## On the strain along [110] under uniaxial stress required for a given static permittivity of SiO2 (rutile)

Calculations with r2SCAN+D3(BJ)-ATM, performed in the unnamed code, are used to determine the strain along [110] under uniaxial stress at which SiO2 (rutile) attains a static permittivity of 10.1, to within 0.1. The set of settings at which calculations were possible is limited to -1.2, 0, +1.2 and +2.4 %.

At 0 %, the initial run yields 10.4. The result exceeds the target, but one run alone does not show which way to move. A second run at +2.4 % gives 11.7.

The change took the value further from the target. Reversing direction, a run at -1.2 % gives 10.1. This lies within the tolerance around the target of 10.1, and the search ends after three runs.